At which biaxial strain in the (11-20) plane does the density of Ti3NbCo8 (R3m) equal 7.567 g/cm³, within 0.020 g/cm³? Calculations with MACE-MPA-0 in MACE 0.3.16 settle it. The search is limited to -1.5, 0, +1.5 and +3 %. Runs cannot be made at any other setting.

The opening run uses 0 %. It yields 7.790 g/cm³.

So far the result is too high. Since stretching a crystal usually lowers its density, the search moves to +3 %. That run gives 7.558 g/cm³. This is within the tolerance. The search ends.